Calculations with SevenNet-0 in SevenNet are used to determine the pressure at which the mean nearest-neighbour distance of Sr2ScS3F (I4mm) comes to 2.399 Å, within a tolerance of 0.002 Å. Runs can be made at 0, 1.5, 3 and 4.5 GPa, but not at values in between or beyond these.

The search opens with a run at 0 GPa, and the result is 2.445 Å. The result up to this point is too high. It is known that pressure usually brings the atoms closer together, so the setting has to be shifted accordingly, and with 3 GPa the calculation gives 2.413 Å. A straight line through the last two runs reaches the target at about 4.3 GPa. The nearest available setting is 4.5 GPa, and there the result is 2.400 Å. That is within the tolerance around the target of 2.399 Å, which brings the search to an end.